## Finding a target shear modulus among crystals of four elements

This page records a search among 14 crystals of four elements for a shear modulus of 99.5 GPa, within 4.0 GPa. Each candidate is calculated in turn with PET-MAD-S 1.6 in UPET.

For reference, volume per atom is listed below for all candidates, taken from calculations made earlier.

```
candidate             volume per atom (Å³)
Hf3TaSiC (Aem2)                       16.0
HfNbSiC (R3m)                         14.7
SrLi4Se2Cl2 (P4/mmm)                  24.0
ScAlIn2N4 (Cm)                        13.9
Zn4Te2SeS (P3m1)                      24.8
HfZn3AlGa2 (C2/c)                     17.8
SnPb2TeS2 (P3m1)                      28.7
K2CaMgF6 (Fm-3m)                      14.7
HfNb4C2N3 (R-3m)                      11.2
LiCuBrCl (P3m1)                       21.4
NaYTeSe (R3m)                         28.4
ZnCdHg2S4 (Pm)                        24.2
LuMgCuAs2 (P3m1)                      19.8
AlGa2In3Sb6 (Cm)                      32.0
```

For crystals of four elements, earlier results indicate that the shear modulus is mostly lower when the volume per atom is larger. This trend was applied when selecting candidates.

A first calculation for AlGa2In3Sb6 yields 23.9 GPa. The result is below the target. HfZn3AlGa2, whose volume per atom is smaller (17.8 Å³), is calculated next, and 47.6 GPa is obtained. Too low a value is found, so the search moves to a smaller volume per atom. For HfNb4C2N3, with 11.2 Å³, 122.0 GPa is obtained. The linear estimate from the last two results is a volume per atom of about 13.2 Å³. The remaining candidate nearest to that is ScAlIn2N4, at 13.9 Å³, and it gave 63.2 GPa. Search outcome: no match. According to the guiding rule and the values computed so far, the wanted crystal should have a volume per atom in the range 11.2 Å³ to 13.9 Å³. No candidate left untested falls within this range. The closest value, 122.0 GPa, was given by HfNb4C2N3.